Among 11 single layers, we search for one with an ionisation energy of 5.949 eV within 0.100 eV, calculating each candidate separately with PBEsol in VASP.

Earlier calculations provide the band gap of each candidate, as listed below.

| candidate | band gap (eV) |
|---|---|
| PbBi2Te4 | 0.98 |
| CdSnAs2S6 | 1.11 |
| Bi4Sb2Te2S7 | 0.94 |
| Cs2Se | 1.47 |
| K2O | 0.63 |
| YCl3 | 5.06 |
| CdBiS2Cl | 1.26 |
| LiSbTeSe | 0.25 |
| BiAsTe2Se | 0.46 |
| SnSiO3 | 3.72 |
| ZrI2 | 0.43 |

For single layers, earlier results show that a larger band gap mostly goes with a higher ionisation energy, and the choice of candidates followed this trend. The first candidate is BiAsTe2Se, and its ionisation energy comes out as 5.044 eV. Since the value is too low, the next candidate is CdBiS2Cl, with a larger band gap of 1.26 eV. Its result is 5.911 eV. The search stopped here, since this crystal gives the required value within the tolerance.